Which of 14 crystals of space group I4_1/amd has a band gap of 2.01 eV, within 0.20 eV? Candidates are calculated one at a time with PBE in the unnamed code.

Earlier calculations provide the formation energy for all candidates, as listed below.

| candidate | formation energy (eV/atom) |
|---|---|
| CaMnSe2 | -1.1643 |
| WB | -0.3740 |
| SiGeO4 | -1.8137 |
| CaMnO2 | -2.0765 |
| LiTiO2 | -2.6349 |
| TiO2 | -3.0492 |
| CaMnS2 | -1.3095 |
| HfSiO4 | -3.1377 |
| MgWO4 | -2.3412 |
| CeSiO4 | -3.0780 |
| Tl2Ru | 0.5326 |
| CaFe2Se4 | -0.4779 |
| MnPbSe2 | -0.4378 |
| TiTaN2 | -1.3179 |

The choice was guided by earlier results for crystals of space group I4_1/amd, in which a higher formation energy mostly comes with a smaller band gap.

1. For the first candidate, TiTaN2, the result is 0.00 eV.
2. The result is too low, so a crystal with a lower formation energy is chosen next: LiTiO2, with -2.6349 eV/atom. It gives 0.00 eV.
3. The value is below the target, and HfSiO4, with a lower formation energy of -3.1377 eV/atom, is tried next. It gives 5.31 eV.
4. A straight line through the last two results puts the target at a formation energy of about -2.8252 eV/atom. Of the crystals left, TiO2 comes nearest, at -3.0492 eV/atom, and gives 2.13 eV.

This is the crystal being searched for, and the search ends after four runs.